Which of 13 crystals that contain vanadium has a transverse speed of sound of 2.936 km/s, within 0.030 km/s? Runs with SevenNet-0 in SevenNet test one candidate at a time. For each candidate, earlier calculations provide the volume per atom. These values are listed below.

```
candidate     structure  volume per atom (Å³)
VCr5Si2           P-4m2                  11.7
YV2InO8             I-4                  11.9
VMn2Sn          Heusler                  13.7
HfVW2N2            P4mm                  12.2
TaVN2              Imm2                  10.2
V6GeSn             Pm-3                  14.4
HfTa2V4N7          C2/m                  10.0
ZrTiVN3            I4mm                  10.4
KVS2                R3m                  20.8
NbVAg2O6          Fm-3m                  12.1
VW7N8              P3m1                  10.2
Ti2V2Mn2FeCo       P4mm                  12.4
V6SnSb             Pm-3                  15.2
```

For crystals that contain vanadium, earlier results link volume per atom and transverse speed of sound. A larger volume per atom mostly comes with a lower transverse speed of sound. The choice below follows this. The search starts with YV2InO8. Result: 2.703 km/s. The result is too low. Next is a crystal with a smaller volume per atom: ZrTiVN3, with 10.4 Å³. It gives 3.910 km/s. A straight line through the last two results puts the target at a volume per atom of about 11.6 Å³. Of the candidates left, VCr5Si2 comes nearest with 11.7 Å³, and it gives 2.925 km/s. It meets the target of 2.936 km/s within the tolerance. The search stops after three runs.